Here we search 11 films with (110) faces for one with an electron affinity of 1.63 eV, accepting a deviation of 0.10 eV. The calculations, made one candidate at a time, use HSE06@PBE in GPAW 26.7.0. Before these calculations were made, the structures were relaxed with PBE. For each candidate, the band gap is known from earlier calculations and is shown below.

| candidate | crystal structure | film | band gap (eV) |
|---|---|---|---|
| Cs2PtBr4Cl2(110) | – | 8 Å, Cl at the surface | 2.86 |
| CdF2(110) | fluorite | 7.7 Å | 4.86 |
| LiCl(110) | rock salt | 3.6 Å | 6.52 |
| Li5H2I3(110) | – | 11 Å, H at the surface | 3.49 |
| SnPbO2(110) | Imma | 5.9 Å | 1.87 |
| BaPbCl4(110) | – | 10 Å, Pb at the surface | 4.81 |
| BP(110) | zinc blende | 11.3 Å | 1.07 |
| GaN(110) | zinc blende | 9.6 Å | 2.62 |
| Cd2TeSe(110) | – | 9 Å, Te at the surface | 1.86 |
| K2SiF6(110) | Fm-3m | 8.8 Å | 8.76 |
| In5Sb3P2(110) | – | 12 Å, P at the surface | 0.55 |

Within films with (110) faces, earlier results show that the electron affinity is mostly smaller when the band gap is larger. This observation guides the choice that follows. Our starting candidate is Cs2PtBr4Cl2(110), whose electron affinity is found to be 4.41 eV. This is too high, so we next choose a crystal with a larger band gap: K2SiF6(110), whose band gap is 8.76 eV. It gives 1.37 eV. Because this is too low, the next run is for LiCl(110), a crystal with a smaller band gap (6.52 eV). It yields 1.60 eV. This crystal therefore meets the target of 1.63 eV, and the search is complete. It took three runs.